### Selecting from crystals that contain selenium by maximum zone-centre phonon frequency without LO shift

We look for a crystal among 11 crystals that contain selenium whose maximum zone-centre phonon frequency without LO shift is 972.3 cm⁻¹, to within 5.0 cm⁻¹. Each candidate is calculated in turn with SevenNet-l3i5, using SevenNet 0.13.0.

Previous calculations have established the volume per atom of each candidate. These values are collected here.

| candidate | volume per atom (Å³) |
|---|---|
| Cd2Cu2SeS3 (Cm) | 22.5 |
| MnCdTeSe (Cm) | 30.6 |
| Sc2GaInSe6 (P-3m1) | 26.8 |
| InTlSe2 (I4/mcm) | 29.9 |
| SrCaCu2Se4 (P4/mmm) | 23.2 |
| Cu3Se2S (P3m1) | 19.0 |
| VSeO5 (Pnma) | 14.8 |
| Mn4SeS3 (P3m1) | 23.4 |
| CdPb5Se2S4 (C2/m) | 27.0 |
| Zn3PbTe2Se2 (Pm) | 29.6 |
| Zn3Te2Se (P6_3mc) | 27.7 |

Since earlier results for crystals that contain selenium show that a larger volume per atom mostly goes with a lower maximum zone-centre phonon frequency without LO shift, the volume per atom serves as a guide in this search.

For Mn4SeS3, the first crystal calculated, the result is 279.4 cm⁻¹. Since the value is too low, the next candidate is VSeO5, with a smaller volume per atom of 14.8 Å³. Its result is 975.3 cm⁻¹. The search is complete after two runs, with this crystal as the result.